There are 12 crystals that contain barium to choose from. We look for one with a Debye temperature of 156.56 K, within 10.00 K, calculating one candidate at a time with PBEsol in the unnamed plane-wave code.

Earlier calculations give the volume per atom of every candidate. These values are collected in the following table.

| candidate | volume per atom (Å³) |
|---|---|
| Ba5Br8Cl2 (P4/n) | 33.77 |
| Ba2TiFeO6 (P4/mmm) | 12.11 |
| Ba2ZrTaO6 (Fm-3m) | 14.04 |
| Ba2NbBiO6 (P4/mmm) | 15.57 |
| BaCaHf2O6 (P4/mmm) | 13.94 |
| Ba3Bi2O6 (I4/mmm) | 18.95 |
| Ba6NO3F2 (C2/m) | 21.06 |
| BaSrZr2O6 (Pmm2) | 14.38 |
| BaHfAs2 (R-3m) | 25.55 |
| BaSr2CaSb2O (I4mm) | 30.19 |
| Ba3MoO6 (C2/m) | 16.46 |
| Ba2AlOsSe6 (Fm-3m) | 24.50 |

Among crystals that contain barium, a larger volume per atom has in earlier results mostly gone together with a lower Debye temperature. The search draws on this tendency.

The search starts with Ba2TiFeO6. The result is 583.40 K. This is too high, so a crystal with a larger volume per atom comes next. It is Ba5Br8Cl2, with a volume per atom of 33.77 Å³, and it gives 161.64 K. This lies within the tolerance. This crystal is the one that was sought.